# How the density of BaO (NiAs type) depends on pressure: status of the search

I am looking for the pressure at which the density of BaO (NiAs type) comes to 7.385 g/cm³ (within 0.040 g/cm³), using LDA in SIESTA 5.4.2. Runs are possible only at 0, 4, 8, 12 and 16 GPa, so the answer has to come from these settings.

At 16 GPa I get 7.500 g/cm³. The value so far was too high. Since pressure raises the density, I moved to 12 GPa, on the side this points to, and obtained 7.293 g/cm³. I found no setting that works. The target of 7.385 g/cm³ falls between the results for 12 GPa and 16 GPa, and there is no available setting between these two. Both results miss the tolerance. The closest is 12 GPa, at 7.293 g/cm³. Interpolating linearly, I estimate that the target would be reached at about 13.8 GPa.